This search goes through 11 crystals that contain carbon looking for a longitudinal speed of sound of 9.46 km/s within 0.20 km/s. The longitudinal speed of sound of each candidate comes from a separate PET-MAD-S 1.6 calculation in UPET.

From earlier calculations, the volume per atom of every candidate is already known:

```
candidate  structure  volume per atom (Å³)
TaC        NiAs type                 11.74
Si5C            P3m1                 16.66
Ti2VCN2         C2/m                  9.43
Ti3TaC4        Pm-3m                 10.47
TaSi4Ge4C         Cm                 19.29
Hf3Ti3CN5       P2/m                 10.79
Si4GeC5         P3m1                 10.67
Hf3TaSiC        Aem2                 15.99
TaNb2CN2       P-6m2                 11.10
Zr4Al2CN       P-3m1                 16.89
HfTa2CN2        P3m1                 11.23
```

Among crystals that contain carbon, a larger volume per atom has mostly gone with a lower longitudinal speed of sound in earlier results, and the search uses this to choose candidates.

1. First up is TaSi4Ge4C. The calculation gives a longitudinal speed of sound of 5.18 km/s.
2. That is too low, so we move to a crystal with a smaller volume per atom: TaC, at 11.74 Å³. It gives 6.01 km/s.
3. Too low, so we pick a candidate with a smaller volume per atom. Ti2VCN2 has 9.43 Å³ and gives 9.34 km/s.

This crystal meets the target within the tolerance. The search took three runs in total.